Worked example: choosing from crystals of space group Immm by Young's modulus

Which of 13 crystals of space group Immm has a Young's modulus of 86 GPa, to within 10 GPa? The Young's modulus is calculated with SevenNet-l3i5 in SevenNet, one candidate at a time. From earlier calculations, the mean nearest-neighbour distance of each candidate is already known, as listed below.

| candidate | mean nearest-neighbour distance (Å) |
|---|---|
| Ca2Hf4ZnSnO12 | 2.13 |
| Nb3CrO8 | 2.02 |
| Sc6GaN7 | 2.22 |
| CuAg2PtSn2 | 2.77 |
| Co2PtSi6 | 2.34 |
| Nb2CrCN2 | 2.08 |
| AlMo3 | 2.71 |
| CoPt2Si6 | 2.35 |
| RuSi3O8 | 1.81 |
| YSc2N3 | 2.28 |
| Sc4InN5 | 2.26 |
| LaCr2B6 | 1.98 |
| Sr2PdSe3 | 2.70 |

Among crystals of space group Immm, a larger mean nearest-neighbour distance has mostly gone with a lower Young's modulus in earlier results, and this guides which candidate to try.

We begin with Ca2Hf4ZnSnO12, and its Young's modulus is found to be 211 GPa. That is too high, so we turn to a crystal with a larger mean nearest-neighbour distance: CoPt2Si6, whose mean nearest-neighbour distance is 2.35 Å. It gives 70 GPa. A linear estimate from the last two results points to a mean nearest-neighbour distance of roughly 2.33 Å. Among those not yet tried, Co2PtSi6 lies nearest with 2.34 Å, and we obtain 85 GPa. This is the crystal that meets the target of 86 GPa, and we stop after three runs.